Our target is a density of 2.277 g/cm³ for C (P6_3/mmc), with a tolerance of 0.009 g/cm³. The quantity to vary is the biaxial strain in the (0001) plane. Calculations are done with LDA in CP2K 2026.2. Only the settings -1.2, 0, +1.2 and +2.4 % are available for the calculations.

The first run is at -1.2 %. It gives 2.400 g/cm³.
We have a value that is too high. It is known that stretching a crystal usually lowers its density. That points the search toward +1.2 %. With +1.2 % we obtain 2.274 g/cm³.
The result agrees with the target 2.277 g/cm³ within the tolerance. We stop after two runs.